Out of 16 point defects in crystals that contain zinc, the search looks for one with a maximum gap near the Fermi level of 2.743 eV ± 0.080 eV. Each candidate is calculated in turn with r2SCAN+rVV10 in the unnamed code. The distance to the site's neighbours of each candidate is known from earlier calculations and is listed below.

| candidate | crystal structure | defect | mean distance to neighbours (Å) |
|---|---|---|---|
| TiZnO3 | R3c | In-doped, cell of 40 atoms | 2.166 |
| ZnCu2GeS4 | I-42m | Cd-doped, cell of 40 atoms | 2.515 |
| ZnAg2I4 | Pmn2_1 | Fe-doped, cell of 28 atoms | 2.627 |
| MgZnO2 | Pmc2_1 | 25% Ga | 1.901 |
| ZnMoO4 | P2/c | In-doped, cell of 24 atoms | 2.145 |
| Mg2Zn3O5 | R3m | 6.67% F | 2.151 |
| ZnGeP2 | I-42d | Se-doped, cell of 32 atoms | 2.505 |
| ZnO | wurtzite | Co-doped, cell of 48 atoms | 1.970 |
| ZnP2 | Pna2_1 | As-doped, cell of 24 atoms | 2.369 |
| Mg3Zn2O5 | I4/mmm | Cd-doped, cell of 50 atoms | 2.241 |
| Y2ZnNiO6 | R-3 | Cd-doped, cell of 40 atoms | 2.197 |
| Mg2ZnCd2HgTe6 | C2 | 16.7% In | 2.871 |
| ZnSnP2 | I-42d | Ti-doped, cell of 40 atoms | 2.396 |
| ZnGaNO | Pca2_1 | As-doped, cell of 32 atoms | 2.292 |
| Cu2ZnSnS4 | I-4 | Se-doped, cell of 32 atoms | 2.600 |
| Li4Zn4AsP3 | P-43m | C-doped, cell of 48 atoms | 2.222 |

In earlier results for point defects in crystals that contain zinc, the maximum gap near the Fermi level was mostly smaller when the distance to the site's neighbours was larger. This tendency is used to select among the candidates.

The first candidate is In-doped TiZnO3, with a maximum gap near the Fermi level of 3.124 eV. As the result exceeds the target, the next candidate should have a larger distance to the site's neighbours. Cd-doped Mg3Zn2O5, with 2.241 Å, yields 2.725 eV. Cd-doped Mg3Zn2O5 gives 2.725 eV, which meets the target of 2.743 eV, after two runs.